# Which pressure gives AlCoO3 (R-3) the required mean nearest-neighbour distance

AM05 calculations in SIESTA locate the pressure that gives AlCoO3 (R-3) a mean nearest-neighbour distance of 1.853 Å, within 0.001 Å. The available runs cover 0, 3, 6 and 9 GPa and no settings in between.

The first run, at 0 GPa, gives 1.868 Å.

The current result is too high, and pressure usually brings the atoms closer together. The search therefore tries 6 GPa next and obtains 1.854 Å. The result lies within the tolerance, which ends the search after two runs.